We want the share of Pb replaced by Bi at which GePb (zinc blende) has a lattice parameter a of 6.439 Å, with a tolerance of 0.002 Å. Each run is a PBE calculation in Quantum ESPRESSO. For this question, the set of allowed settings is fixed: 0, 6.25, 12.5 and 25 %.

At 6.25 %, the first run gives 6.451 Å. The value is above the target. With only one run we cannot tell which way to move, so we try 25 %. The result is 6.487 Å. A straight line through the last two runs reaches the target at about 0.0 %. The nearest available setting is 0 %, and it gives 6.438 Å. No further runs are needed, because this value is within the tolerance. In total, the search took three runs.